Crystals that contain lanthanum: looking for a chosen band gap

Using HISS in the unnamed plane-wave code, we go through 14 crystals that contain lanthanum one by one, looking for a band gap of 3.276 eV within 0.200 eV.

From earlier calculations, the mean nearest-neighbour distance is already known for every candidate:

| candidate | structure | mean nearest-neighbour distance (Å) |
|---|---|---|
| La4Sn3PbO4 | I4mm | 2.621 |
| LaAgO2 | P6_3/mmc | 2.137 |
| La2NiO4 | I4/mmm | 2.126 |
| La4SnPb3O4 | I4mm | 2.641 |
| LaYO3 | C2/m | 2.293 |
| La2O3 | P-3m1 | 2.428 |
| La2TaN3O | Immm | 2.137 |
| LiLaO2 | P6_3/mmc | 1.938 |
| La3Sb2S | P-3m1 | 3.133 |
| La2SnPbO2 | P4mm | 2.632 |
| La3YO6 | Cm | 2.337 |
| LaPbO | P4/nmm | 2.653 |
| LaCuO2 | P6_3/mmc | 1.963 |
| LaY3O6 | Cm | 2.257 |

Among crystals that contain lanthanum, a larger mean nearest-neighbour distance has mostly gone with a smaller band gap in earlier results. We use that to guide the choice.

Our first calculation is for La2TaN3O and gives 1.798 eV. That is too low, so a crystal with a smaller mean nearest-neighbour distance is next: LaCuO2, whose mean nearest-neighbour distance is 1.963 Å. It gives 4.383 eV. Drawing a straight line through the last two points, the target should sit at a mean nearest-neighbour distance near 2.038 Å. The closest remaining candidate is La2NiO4 at 2.126 Å, which gives 3.248 eV. That fits the target of 3.276 eV, so this crystal is the answer.